Tuning the volume per atom of AlGaIn2N4 (Pm) by share of N replaced by As

Which share of N replaced by As gives AlGaIn2N4 (Pm) a volume per atom of 26.8 Å³, within 0.7 Å³? Runs with MACE-MPA-0 in MACE settle it. Runs can be done only at 0, 25, 50, 75 and 100 %.

Starting point: 75 %, giving 22.5 Å³. Too low. With a single point the direction is unknown, so we try 50 %, which gives 19.0 Å³. The last step went the wrong way, so the next run is on the other side, at 100 %: 26.6 Å³. The result is close enough to 26.8 Å³, and the search ends here.